This entry searches 14 films with (100) faces for one whose ionisation energy is 5.560 eV to within 0.100 eV. Candidates are calculated one after another with r2SCAN, using VASP 6.6.1. Structural relaxation was done separately, with PBE, prior to the calculations reported here.

Earlier calculations give the band gap of each candidate, as listed in the table below.

| candidate | crystal structure | film | band gap (eV) |
|---|---|---|---|
| CdBiS2Br(100) | C2/m | 13.2 Å | 1.01 |
| Al2InP3(100) | Cmc2_1 | 17.9 Å | 2.02 |
| TiO2(100) | rutile | 13.9 Å | 2.57 |
| NaBiS2(100) | Fdd2 | 10.2 Å | 1.16 |
| Sc2GeTe2Se2(100) | Imm2 | 8.6 Å | 0.69 |
| Cd3TeSeS(100) | Imm2 | 4.4 Å | 1.97 |
| Al6Ga4Sb5As5(100) | – | 8 Å, Sb at the surface | 0.84 |
| CaMnO3(100) | Pnma | 5.4 Å | 1.23 |
| YNbO4(100) | P2_1 | 5.2 Å | 3.17 |
| YCrO3(100) | Pnma | 11.2 Å | 1.34 |
| CaHfTeO2(100) | I4mm | 7.6 Å | 1.38 |
| ZrO2(100) | Pca2_1 | 10.6 Å | 4.19 |
| MgBe2Pb2S5(100) | C2/m | 6.4 Å | 1.01 |
| SnPbSe2(100) | P4/nmm | 6.5 Å | 0.63 |

For films with (100) faces, earlier calculations indicate that where the band gap is larger, the ionisation energy is mostly higher as well. This trend steers the search.

1. Starting with CaHfTeO2(100), the calculation gives 3.104 eV.
2. That is too low, so a crystal with a larger band gap is chosen next: YNbO4(100), whose band gap is 3.17 eV. It gives 7.131 eV.
3. The last two results, taken on a straight line, point to a band gap of about 2.47 eV, so TiO2(100) is chosen, whose band gap of 2.57 eV is closest among those left. It gives 7.973 eV.
4. With TiO2(100) the value went the wrong way, despite what the band gap suggested, so more than the band gap is at work here. Further candidates follow. As the result is too high, the search moves to a smaller band gap and takes Cd3TeSeS(100) (1.97 eV), which comes out at 5.615 eV.

With this the result falls inside the tolerance, which identifies the crystal that was looked for.